You want to know what pressure brings the band gap of WO3 (P6/mmm) to 0.756 eV, give or take 0.004 eV. I find out with PBE in VASP. These values use structures that I first relax with PBEsol. The available runs cover 0, 5, 10, 15 and 20 GPa, with nothing in between.

The first run, at 0 GPa, gives 0.672 eV. A value below the target came from the very first run, which used an extreme setting. Only the settings on the opposite side are left, and 10 GPa is tried next, giving 0.725 eV. A straight line through the last two results points to about 15.8 GPa. I run 15 GPa, the closest setting available, and it gives 0.747 eV. That is the right direction, but not yet far enough. At 20 GPa, further on, I get 0.767 eV. Although 0.756 eV falls between the results for the neighbouring settings 15 GPa and 20 GPa, neither of them comes within the tolerance, so the search ends without a match. Of the two, 15 GPa comes closest with 0.747 eV, and interpolating linearly between them puts the target near 17.2 GPa.